This example searches 10 crystals that contain lanthanum for a density of 6.7 g/cm³, within 0.1 g/cm³. Using SevenNet 0.13.0 with SevenNet-0, we calculate the candidates one by one. We start from the mean atomic mass, which is known for all candidates. It is listed here:

| candidate | mean atomic mass (u) |
|---|---|
| La2Co3AuSi4 (P-4m2) | 76.39 |
| LaYNb2O8 (C2) | 45.13 |
| LaAgO2 (P6_3/mmc) | 69.69 |
| LaTaPb2O6 (Pmm2) | 83.03 |
| LaC2 (I4/mmm) | 54.31 |
| LaY3Sc4O12 (Pm) | 38.87 |
| Ca2LaTaO6 (Pmm2) | 49.60 |
| LaAl2Pb2 (P-3m1) | 121.45 |
| La2VFeS6 (Fm-3m) | 57.70 |
| Sr2LaNbO6 (P4/mmm) | 50.30 |

In earlier results for crystals that contain lanthanum, the mean atomic mass and the density have mostly risen together, so that a higher mean atomic mass usually means a higher density. We follow this pattern when choosing the next candidate.

We begin with LaTaPb2O6. Its density comes out as 7.6 g/cm³.

Too high. La2VFeS6, with a lower mean atomic mass of 57.70 u, comes next. It yields 5.1 g/cm³.

A straight line through the last two results puts the target at a mean atomic mass of about 73.91 u. Of the remaining candidates, La2Co3AuSi4 comes nearest, with 76.39 u, and gives 7.5 g/cm³.

Joining the last two results with a straight line points to a mean atomic mass near 70.16 u. The closest remaining candidate is LaAgO2, at 69.69 u, which yields 5.8 g/cm³.

After four runs, it is worth taking stock. The rule behind the search, together with the values computed so far, places the wanted mean atomic mass between 69.69 u and 76.39 u. None of the candidates left to try has a value in that interval, so the search stops at this point. Of the crystals computed, La2Co3AuSi4 came closest, at 7.5 g/cm³.